Which share of Ni replaced by Pt puts the lattice parameter b of Ni4Si3Ge (Pm) at 3.348 Å, within 0.010 Å? Calculations with r2SCAN in the unnamed code settle it. Runs are only available at 0, 25, 50, 75 and 100 %.

I started at 25 % and got 3.434 Å. Too high. With one point the direction is unclear, so a second run at 50 % gives 3.529 Å. A linear estimate from the last two runs points to about 2 %, so I ran the nearest setting, 0 %: 3.350 Å. This is within the tolerance, and the search is done.